Among 9 films with (11-20) faces, we looked for a surface energy of 0.20 J/m², within 0.02 J/m². The surface energy was computed with MACE-MPA-0 in MACE 0.3.16 for one candidate at a time. We list below the mean nearest-neighbour distance of each candidate. The values come from earlier calculations.

```
candidate	crystal structure	film	mean nearest-neighbour distance (Å)
AlInAsP(11-20)	P3m1	4.1 Å	2.391
MgZnSe2(11-20)	P3m1	10.4 Å	2.484
GeSnTeSe(11-20)	R3m	19.1 Å	2.769
Pb2SeS(11-20)	R-3m	8.6 Å	2.790
CaGa2As2(11-20)	R-3m	4.0 Å	2.546
Hf4BiAsP2(11-20)	P-6m2	9.3 Å	2.585
AlInTeC(11-20)	R3m	3.6 Å	2.208
TaFeN2(11-20)	P-6m2	5.9 Å	1.976
CsIBr2(11-20)	R-3m	12.8 Å	2.996
```

The choice of candidates followed a trend from earlier results for films with (11-20) faces. In these, the surface energy mostly falls as the mean nearest-neighbour distance rises.

MgZnSe2(11-20) was calculated first. It gives 0.36 J/m². The value is too high. The next candidate, Hf4BiAsP2(11-20), has a larger mean nearest-neighbour distance of 2.585 Å and gives 1.47 J/m². The result for Hf4BiAsP2(11-20) runs against the expected trend. So the mean nearest-neighbour distance does not fully determine the outcome. To lower the result, we chose CsIBr2(11-20), whose mean nearest-neighbour distance is larger (2.996 Å). This gives 0.07 J/m². The result falls short of the target. Pb2SeS(11-20), with its smaller mean nearest-neighbour distance of 2.790 Å, gives 0.21 J/m². This crystal meets the target of 0.20 J/m², and the search ends.